# Adjusting pressure to reach a target effective electron mass in AlB3N4 (Pmm2)

The question is: what pressure brings the effective electron mass of AlB3N4 (Pmm2) to 0.756 mₑ, to within 0.010 mₑ? The calculations use PBE+D3(BJ) in VASP 6.6.1. Runs can be done at 0, 1.5, 3 and 4.5 GPa, and at no other setting.

Starting at 0 GPa, the calculation gives 0.850 mₑ.

The result of the first run, made at the edge of the range of settings, was above the target. This leaves settings on one side only. Of these, 1.5 GPa is run next, with the result 0.754 mₑ.

The value is close enough to the target of 0.756 mₑ, so no further run is needed.